This search runs through 11 crystals of three elements one by one. It stops at an effective hole mass of 0.239 mₑ, within 0.050 mₑ. All calculations use r2SCAN+D3(BJ) in the unnamed plane-wave code.

The table lists the minimum direct gap for each candidate. The values come from earlier calculations.

```json
[
  {"candidate": "Ga2SbBr (Cm)", "minimum direct gap (eV)": 0.970},
  {"candidate": "MgHgTe2 (I-42d)", "minimum direct gap (eV)": 1.303},
  {"candidate": "AsTeI (P3m1)", "minimum direct gap (eV)": 1.266},
  {"candidate": "LiTaO2 (P6_3/mmc)", "minimum direct gap (eV)": 2.144},
  {"candidate": "LuNbO4 (I4_1/a)", "minimum direct gap (eV)": 4.305},
  {"candidate": "SrTiO3 (P6_3/mmc)", "minimum direct gap (eV)": 2.249},
  {"candidate": "Zn6Se5S (R3)", "minimum direct gap (eV)": 2.089},
  {"candidate": "ScSbTe3 (P3m1)", "minimum direct gap (eV)": 1.049},
  {"candidate": "Bi4Sb2Te9 (C2/m)", "minimum direct gap (eV)": 0.604},
  {"candidate": "BiBrO (Pnma)", "minimum direct gap (eV)": 3.317},
  {"candidate": "ZrSiC2 (P6_3mc)", "minimum direct gap (eV)": 1.159}
]
```

The choice is guided by earlier results for crystals of three elements. There, a larger minimum direct gap usually means a larger effective hole mass. BiBrO is calculated first. It gives 1.052 mₑ. That is too high. The next candidate has a smaller minimum direct gap: Zn6Se5S, at 2.089 eV. It gives 0.367 mₑ. Too high. MgHgTe2, with a smaller minimum direct gap of 1.303 eV, comes next. It yields 0.271 mₑ. The result matches 0.239 mₑ. This crystal is the answer.